**Screening point defects in crystals that contain lead by defect formation energy**

Goal: a defect formation energy of 4.12 eV, within 0.10 eV, among 12 point defects in crystals that contain lead. Candidates are calculated singly with PET-MAD-S 1.6 in UPET 0.3.1.

Before the search, the maximum shift of a host atom of each candidate is known from previous calculations, as listed below.

| candidate | crystal structure | defect | max. shift of a host atom (Å) |
|---|---|---|---|
| Si5Ge5Pb2 | P3m1 | Si vacancy (site 3 of 5), cell of 35 atoms | 1.365 |
| Si4PbC5 | R3m | Pb interstitial, cell of 31 atoms | 1.506 |
| Zr3Hf2Pb | P-6m2 | Zr interstitial, cell of 25 atoms | 1.880 |
| SnPb4Se5 | R-3m | Se vacancy (site 1 of 3), cell of 29 atoms | 0.321 |
| GePb | zinc blende | Pb-on-Ge antisite, cell of 32 atoms | 0.192 |
| AgPb | CsCl type | Ag vacancy, cell of 31 atoms | 0.103 |
| CdPbSe2 | R-3m | Pb vacancy, cell of 27 atoms | 0.134 |
| Pb2TeS | R-3m | S vacancy, cell of 27 atoms | 0.101 |
| Pb2SeS | R-3m | Pb vacancy, cell of 27 atoms | 0.203 |
| HfMoPb2S4 | P-6m2 | Mo vacancy, cell of 31 atoms | 0.622 |
| SnPb4TeSe4 | R3m | Pb vacancy (site 1 of 4), cell of 29 atoms | 0.132 |
| Si5GeSnPb | Cm | Sn vacancy, cell of 31 atoms | 1.343 |

Earlier results for point defects in crystals that contain lead show that those with a larger maximum shift of a host atom mostly have a higher defect formation energy. This guides the choice of the next candidate. Starting with the Sn vacancy in Si5GeSnPb, the defect formation energy comes out as 1.71 eV. The value falls short of the target. A crystal with a larger maximum shift of a host atom is next, the Zr interstitial in Zr3Hf2Pb with 1.880 Å, and it gives 4.11 eV. The match is within the tolerance, so the search over crystals is complete.